# Tuning the band gap of Sn2SeS3 (P3m1) by pressure

Goal: find the pressure at which the band gap of Sn2SeS3 (P3m1) equals 1.945 eV to within 0.010 eV. Method: PBE0@PBE calculations in GPAW. The crystal structures were relaxed beforehand with a different method, PBE+D3(BJ). Runs can be done at 0, 1, 2 and 4 GPa, and at no other setting.

At 0 GPa, the first run gives 1.980 eV. The result of the first run, made at the edge of the range of settings, was above the target. This leaves settings on one side only. Of these, 1 GPa is run next, with the result 1.942 eV. No further runs are needed, because this value is within the tolerance. In total, the search took two runs.